This section determines the biaxial strain in the (001) plane at which MnFe2Ni3 (P2/m) attains a net spin moment per atom of 1.244 μB, within 0.005 μB, using LDA calculations carried out in FLEUR. Before these calculations, all structures were relaxed with PBEsol. Calculations are available at -2.25, -1.5, -0.75 and 0 % and at no other settings.

The first run, at 0 %, gives 1.274 μB. Too high a value from the first run, made at the end of the available range, leaves only one direction open. The next run therefore uses −0.75 % and gives 1.241 μB. Here the result agrees with the target of 1.244 μB to within the tolerance, and the search closes after two runs. If the runs are interpolated, the setting for exactly 1.244 μB comes out at about −0.682 %.